Finding the biaxial strain in the (001) plane that gives NbO2 (I4_1/amd) a chosen in-plane stress

Here we search for the biaxial strain in the (001) plane that gives NbO2 (I4_1/amd) an in-plane stress of −25.50 GPa, to within 2.00 GPa. The calculations are done with r2SCAN, using VASP. The settings available to us are limited to -3, -1.5, +1.5 and +3 %, so the search has to stay within these values.

The search starts at +1.5 %, where the result is 9.79 GPa.

The value so far is too high. We know that more stretching needs more tensile stress, so the next setting should lie on the side this points to. We try −3 %, which gives −26.73 GPa.

We have reached −25.50 GPa within the tolerance, and the search ends here.

Interpolation between the calculated points puts the exact value of −25.50 GPa at about −2.85 %.